The question for Nb3W3C5 (Cm) is at which biaxial strain in the (001) plane its in-plane stress reaches −7.04 GPa, within 0.70 GPa. We answer it with r2SCAN calculations in VASP. It is worth keeping in mind that the runs are limited to a fixed set of settings, namely -1.6, -0.8, +0.8 and +1.6 %.

The search begins at +1.6 %, where the value is 7.08 GPa. As more stretching needs more tensile stress, and the present value is too high, the search moves towards +0.8 %. With this setting we obtain 3.55 GPa. From a straight line through the two latest points, the target should lie near −1.60 %. The closest setting available, −1.6 %, yields −6.99 GPa. This result is close enough to the target of −7.04 GPa, and the search stops after three runs.